For GaSb (zinc blende) I look for the pressure that brings the density to 6.189 g/cm³ within 0.040 g/cm³. The runs are PET-MAD-S 1.6 calculations done in UPET 0.3.1. Calculations can be done at 0, 2, 4, 6 and 8 GPa and at no other settings.

I start at 0 GPa and obtain 5.498 g/cm³. The value so far is too low. Since pressure raises the density, I move to 2 GPa, which gives 5.708 g/cm³.

The linear estimate through the last two points is 6.6 GPa. Taking the nearest available setting, 6 GPa, I obtain 6.055 g/cm³. A linear estimate from the last two runs puts the target near 7.5 GPa. I run at 8 GPa, the closest available setting, and get 6.205 g/cm³. This result lies close enough to 6.189 g/cm³, and the search ends after four runs.